## On the biaxial strain in the (100) plane required for a target volume per atom in Au3Pd2Ir (C2/m)

At which biaxial strain in the (100) plane the volume per atom of Au3Pd2Ir (C2/m) reaches 15.759 Å³, within 0.020 Å³, is determined below by a series of PBEsol calculations in GPAW. The available runs are restricted to the settings -2.4, -1.6, -0.8 and 0 %.

At −2.4 %, the first run yields 15.565 Å³. It is known that stretching a crystal usually gives it more volume. With the present value too low, the appropriate next setting is −0.8 %, and it gives 15.699 Å³. A straight line through the last two runs reaches the target at about −0.08 %. The nearest available setting is 0 %, which gives 15.799 Å³. No setting meets the tolerance. The target of 15.759 Å³ lies between the results for the neighbouring settings −0.8 % and 0 %, but neither is close enough. The nearer of the two is 0 %, with 15.799 Å³. Linear interpolation between the two results reaches the target at about −0.32 %.